The task is to bring the mean nearest-neighbour distance of MnCoNi6 (Pmm2) to 2.472 Å, within 0.002 Å, by changing the strain along [001] under uniaxial stress. Each run is an MEAM calculation in LAMMPS 22 Jul 2025. The choice is limited to 0, +1.5, +3 and +4.5 %. A run at a setting in between is not possible.

At 0 %, the first run gives 2.483 Å. We started at an extreme setting. The value there is too high. This leaves settings on one side only. Next comes +3 %, with a result of 2.465 Å. We draw a straight line through the last two results. It meets the target near +1.8 %. We run at +1.5 %, the closest setting, and get 2.476 Å. No setting meets the target. The target of 2.472 Å lies between the results for +1.5 % and +3 %, which are neighbours. Neither result is within the tolerance. The closest is +1.5 %, with 2.476 Å. A straight line between the two results reaches 2.472 Å at about +2.0 %.

The runs are summed up in the table that follows. They appear in the order in which they were made.

```
strain (%)  mean nearest-neighbour distance (Å)
0                                         2.483
3                                         2.465
1.5                                       2.476
```